The lattice parameter a of ZrTiSe4 (single layer) is to reach 3.7700 Å, within 0.0100 Å, by a suitable choice of share of Se replaced by Te. Calculations with PBE in GPAW find it. The search is restricted to 0, 37.5, 62.5, 87.5 and 100 %, since no other settings can be run.

Start at 0 %: the result is 3.6590 Å.

Too low already at the end setting: this leaves only the settings on one side. Trying 62.5 % next gives 3.7766 Å.

Close enough to 3.7700 Å, within the tolerance. Done.